Runs with r2SCAN in VASP are used to find the thickness of a film with (100) faces at which the mean nearest-neighbour distance of Nb2C (Pnma) equals 2.162 Å within 0.002 Å. Calculations are available only at the following settings: 5.4, 10.9, 16.3 and 21.7 Å.

Starting at 16.3 Å, the run gives 2.157 Å.

The value is below the target, but the direction is not yet known, so we try 5.4 Å. This gives 2.118 Å.

That moved away from the target. A run on the other side, at 21.7 Å, gives 2.163 Å.

That falls within the tolerance, which ends the search. It took three runs in total.